The question was at which biaxial strain in the (0001) plane the maximum zone-centre phonon frequency without LO shift of KZnP (P6_3/mmc) reaches 286.2 cm⁻¹, to within 3.0 cm⁻¹. I've tried to answer it with revPBE calculations in VASP 6.6.1. The set-up only allows runs at -1, 0, +1 and +2 %, so I can't check any intermediate values.

At +2 %, the starting point, the result was 264.2 cm⁻¹. The first run used a setting at one end of the range, and its result was too low. That leaves only the settings on one side, so I tried 0 % next, which gave 295.1 cm⁻¹. Going by a straight line through the two most recent runs, the target should lie near +0.6 %. I used the nearest available setting, +1 %, which gave 279.3 cm⁻¹. None of the available settings gets within the tolerance. The target of 286.2 cm⁻¹ sits between the results for 0 % and +1 %, adjacent settings, and the better of them is +1 % with 279.3 cm⁻¹. A linear interpolation suggests the target would be reached at about +0.6 %.